In this example, the question is which of 12 crystals of space group Imm2 that contain sulfur has a minimum optical phonon frequency of 11.5 cm⁻¹, within 2.0 cm⁻¹. We calculate the minimum optical phonon frequency for one candidate at a time, using r2SCAN in the unnamed code. From earlier calculations we already know the mean nearest-neighbour distance of each candidate. The table lists them.

<table>
<tr><th>candidate</th><th>mean nearest-neighbour distance (Å)</th></tr>
<tr><td>Cd3TeSeS</td><td>2.6450</td></tr>
<tr><td>Hg3TeSeS</td><td>2.6648</td></tr>
<tr><td>MgCdHg3S5</td><td>2.5256</td></tr>
<tr><td>Cu2GeS3</td><td>2.2471</td></tr>
<tr><td>Cd2HgSeS2</td><td>2.5686</td></tr>
<tr><td>MgCd2SeS2</td><td>2.4993</td></tr>
<tr><td>Mg2Zn2CdS5</td><td>2.4056</td></tr>
<tr><td>Ga2Se2S</td><td>2.3038</td></tr>
<tr><td>CdHg2S3</td><td>2.5512</td></tr>
<tr><td>Cu2SnS3</td><td>2.3176</td></tr>
<tr><td>MgHg2S3</td><td>2.4878</td></tr>
<tr><td>Zn2CdS3</td><td>2.3654</td></tr>
</table>

Since earlier results for crystals of space group Imm2 that contain sulfur show that a larger mean nearest-neighbour distance mostly comes with a lower minimum optical phonon frequency, the mean nearest-neighbour distance gives us a hint about where to look.

We begin with MgHg2S3. Its calculated minimum optical phonon frequency is 25.4 cm⁻¹. The value lies above the target. A crystal with a larger mean nearest-neighbour distance is therefore next: Cd2HgSeS2, whose mean nearest-neighbour distance is 2.5686 Å. It gives 28.1 cm⁻¹. This time the rule of thumb did not hold: Cd2HgSeS2 took us further from the target. Clearly the mean nearest-neighbour distance is not the only factor, so we go on. Because the result is too high, we choose Hg3TeSeS, whose mean nearest-neighbour distance of 2.6648 Å is larger. Its result is 11.8 cm⁻¹. This is the crystal we were looking for, so the search is finished.